On the share of Ga replaced by Al required for a given density of GaN (zinc blende)

At what share of Ga replaced by Al does the density of GaN (zinc blende) reach 4.025 g/cm³, to within 0.100 g/cm³? This question is addressed here by calculations with PBEsol in ABINIT. The set of settings at which calculations were possible is limited to 0, 25, 50, 75 and 100 %.

At 25 %, the initial run yields 5.417 g/cm³. As the value is too high and the direction of change is not yet known, a further calculation is performed at 50 %. It gives 4.718 g/cm³. Drawing a straight line through the two most recent results suggests about 75 %. The run is therefore made at 75 %, the nearest available setting, and yields 3.989 g/cm³. This lies within the tolerance around the target of 4.025 g/cm³, and the search ends after three runs.